At which shear strain between [11-20] and [0001] does the mean nearest-neighbour distance of CoNi2TeO6 (R3) reach 2.000 Å, to within 0.001 Å? Calculations with PBE in VASP 6.6.1 answer the question. The available runs cover 0, +1.5, +3 and +4.5 % and nothing in between.

Starting from 0 %, the calculation gives 2.010 Å. The search began at one boundary of the settings, where the value proved too high. Moving to the only side left, it tries +3 % and finds 1.999 Å. With the target reached within the tolerance, no further runs are needed. In total the search took two runs. To hit 2.000 Å exactly, interpolation between the runs suggests a setting of about +2.73 %.